### Finding the biaxial strain in the (10-10) plane that gives YRu3Si2 (P6/mmm) a chosen strain normal to the plane

For YRu3Si2 (P6/mmm), the question is at which biaxial strain in the (10-10) plane the strain normal to the plane reaches 2.1 %, within 0.2 %. Calculations with PBEsol in VASP answer it one run at a time. Only the following settings can be computed: -2, -1, +1 and +2 %.

A first calculation at +2 % yields -2.0 %. The value so far is too low. Since a crystal that is stretched in a plane usually gets thinner across it, the next setting to try is -1 %, on the side this points to. It gives 1.0 %. Following a straight line through the latest two runs leads to roughly -2.1 %. At -2 %, the closest setting, the value is 2.1 %. With this, the target of 2.1 % is met within the tolerance, and no further runs are needed.